**Finding the biaxial strain in the (0001) plane that gives Mo2Te3Se (P3m1) a chosen effective hole mass**

Our task is to find the biaxial strain in the (0001) plane at which Mo2Te3Se (P3m1) has an effective hole mass of 1.349 mₑ, within 0.030 mₑ. Calculations with rev-vdW-DF2, run in CP2K, will answer it. We can carry out runs at -0.75, 0, +0.75 and +1.5 % and at no other settings.

We begin at 0 % and obtain 1.692 mₑ. We are above the target, and one run cannot show the way. A second run, at +1.5 %, gives 1.335 mₑ. The search is finished, since this value is close enough to 1.349 mₑ. It took two runs.